Calculations at the PBEsol level with VASP 6.6.1 were used to find the biaxial strain in the (100) plane for which the volume per atom of W3MoO12 (P4) equals 13.25 Å³ to within 0.04 Å³. The search is limited to the values -3.6, -2.4, -1.2 and 0 %, at which calculations can be performed.

A first run at 0 % gave 13.52 Å³.

The value obtained so far was too high. Since stretching a crystal usually gives it more volume, the search moved to -1.2 %, which gave 13.25 Å³. The deviation from the target of 13.25 Å³ is smaller than the tolerance, and the search was stopped at this point.